**Searching crystals that contain barium for a given band gap**

Calculations with PBE, run in Quantum ESPRESSO, are made one candidate at a time to find which of 9 crystals that contain barium reaches a band gap of 2.65 eV, within 0.20 eV. All geometries had been relaxed with r2SCAN prior to the calculations reported here. Each candidate is listed here with its mean atomic mass, which needs no new calculation.

| candidate | mean atomic mass (u) |
|---|---|
| BaNb2PbO6 (P4/mmm) | 62.63 |
| BaSrTi2O6 (P4/mmm) | 41.67 |
| Ba2SrSi6N2O12 (P3) | 32.64 |
| Ba3HfSn2O9 (P-3m1) | 64.79 |
| Ba3WSe6 (Fm-3m) | 106.97 |
| BaCu2Se2 (I4/mmm) | 84.47 |
| BaLaAuSi3 (Amm2) | 92.91 |
| Ba2NbBiO6 (Amm2) | 67.25 |
| BaSr2Hf3O9 (P4/mmm) | 66.14 |

Among crystals that contain barium, a higher mean atomic mass mostly goes with a smaller band gap, according to earlier results. The search uses this to choose the next candidate.

The first candidate is Ba2SrSi6N2O12, and its band gap comes out as 4.80 eV. Too high. A higher mean atomic mass should help, so Ba3HfSn2O9 (64.79 u) comes next and yields 2.55 eV. That matches the target of 2.65 eV, so this is the crystal that was sought.